**HfTiCrN3 (P3m1): adjusting strain along [0001] under uniaxial stress to obtain a required uniaxial stress**

For HfTiCrN3 (P3m1), the question is which strain along [0001] under uniaxial stress yields a uniaxial stress of -4.3 GPa, within 0.8 GPa. The answer is sought through PBEsol calculations performed with VASP 6.6.1. Only the settings -2.4, -1.2, +1.2 and +2.4 % are accessible to the calculations.

Starting at +1.2 %, the value obtained is 3.9 GPa. At this stage the result is too high. It is known that more stretching needs more tensile stress. The search therefore moves to -2.4 %, where the value is -7.5 GPa. A straight line through the last two runs reaches the target at about -1.4 %. The nearest available setting, -1.2 %, gives -3.9 GPa. The target is thereby reached within the tolerance, which ends the search after a total of three runs.

The runs described above are collected in the table that follows, ordered as they were performed.

| strain (%) | uniaxial stress (GPa) |
|---|---|
| 1.2 | 3.9 |
| -2.4 | -7.5 |
| -1.2 | -3.9 |